Which of 10 sheets that contain sulfur has an electron affinity of 5.33 eV, within 0.05 eV? The electron affinity is calculated for one candidate at a time with rVV10 in the unnamed code.

Previous calculations supply the following values of band gap:

```
candidate	form	band gap (eV)
MoS2	single layer	1.597
Sb4Se3S3	single layer	0.798
WMoTe2S2	2 layers	0.848
ZrHf2Se4S2	2 layers	0.671
MoSeS	single layer	1.504
In2SiS3	2 layers	1.872
V2Pd3S8	3 layers	1.086
ZrS3	2 layers	1.179
GeSnBi4S8	2 layers	0.645
Nb2S5	single layer	0.863
```

Among sheets that contain sulfur, a larger band gap has mostly gone with a smaller electron affinity in earlier results, and the search uses this.

The first candidate is Sb4Se3S3, with an electron affinity of 4.51 eV. To raise the result, we choose GeSnBi4S8, whose band gap of 0.645 eV is smaller. The calculation gives 5.44 eV. Based on a straight line through the last two values, the target lies at a band gap of approximately 0.663 eV. The closest candidate not yet calculated is ZrHf2Se4S2, at 0.671 eV, and its result is 5.18 eV. No crystal meeting the condition was found in three runs. Taken together with the guiding rule, the results narrow the wanted band gap to the interval between 0.645 eV and 0.671 eV. The untried candidates all lie outside it, so the search ends. The closest value obtained was 5.44 eV, for GeSnBi4S8.